We searched for the share of P replaced by As at which AlIn4SbP4 (I-4) had a band gap of 0.6 eV, allowing a deviation of 0.1 eV. All runs used PBEsol in VASP. We could only run calculations at 0, 25, 50, 75 and 100 %, so we limited the search to these settings.

At 100 %, the first calculation gave 0.0 eV. We had started at one end of the range, and the result there was already too low. Because no setting lay further out on that side, the search could only continue in the other direction. The next run used 75 % and returned 0.2 eV.

The last two runs defined a straight line, which met the target at about 25 %. We chose 25 % as the nearest setting, and it gave 0.6 eV. Since this was close enough to the target of 0.6 eV, no further runs were needed.